**Screening crystals of space group R3 for a given elastic constant C44**

Among 9 crystals of space group R3, which has an elastic constant C44 of 72 GPa, within 1 GPa? To find out, we calculated the elastic constant C44 of one candidate at a time with MACE-MPA-0 in MACE 0.3.16.

The table below gives the volume per atom for each candidate, as obtained in earlier calculations.

| candidate | volume per atom (Å³) |
|---|---|
| Hf2AlCuO6 | 11.28 |
| Si5Ge2SnC4 | 14.64 |
| Pd3RuSi3Ge | 14.03 |
| Mg2HfSiO6 | 10.26 |
| Ti3CuAgP6TeO24 | 13.57 |
| Sc2Ga3In3O12 | 11.67 |
| MgZn4CdO6 | 13.03 |
| Li2ZrMoO6 | 11.26 |
| TiRu2BiO6 | 11.84 |

The choice is guided by earlier results for crystals of space group R3: those with a larger volume per atom mostly have a lower elastic constant C44.

The search begins with Pd3RuSi3Ge. Its elastic constant C44 is 44 GPa.

The result falls short of the target, which points to a crystal with a smaller volume per atom. For Li2ZrMoO6, with 11.26 Å³, the value is 55 GPa.

This is too low, so the next candidate should have a smaller volume per atom. We chose Mg2HfSiO6, with a volume per atom of 10.26 Å³, which gives 72 GPa.

This crystal therefore meets the requirement, and no further candidates need to be calculated.